## The density of states near the Fermi level of SrLaCuO4 (I4mm) as a function of biaxial strain in the (001) plane

Using r2SCAN in GPAW, we look for the biaxial strain in the (001) plane at which SrLaCuO4 (I4mm) reaches a density of states near the Fermi level of 0.221 states/eV per atom, allowing a deviation of 0.005 states/eV per atom. Runs exist for -3, -1.5, 0, +1.5 and +3 % and for no other settings, so the question has to be answered on this grid.

A first calculation at -1.5 % yields 0.291 states/eV per atom. Too high, then. To learn which way to go, a second run is made at +1.5 %, and it gives 0.234 states/eV per atom. We continue in the same direction to +3 %, since the last step did not go far enough, and obtain 0.218 states/eV per atom. Since this lies within the tolerance, no further runs are needed. In total the search took three runs.